### Dependence of the lattice parameter a of Mg2Zn3O5 (I-4m2) on the pressure

The question is at which pressure the lattice parameter a of Mg2Zn3O5 (I-4m2) reaches 3.144 Å, within 0.004 Å. Calculations with rigid-ion Morse in LAMMPS provide the answer. Only the settings 0, 3, 6 and 12 GPa can be examined, as the runs are restricted to these values.

The first calculation, at 0 GPa, gives 3.223 Å. It is known that pressure usually shortens the lattice parameters. As the result so far was too high, the search continued with 3 GPa, yielding 3.201 Å. A linear estimate based on the two most recent runs places the target near 10.8 GPa, so the next calculation is made at 12 GPa, the closest available setting. It yields 3.147 Å. This lies within the tolerance, and the search ended there.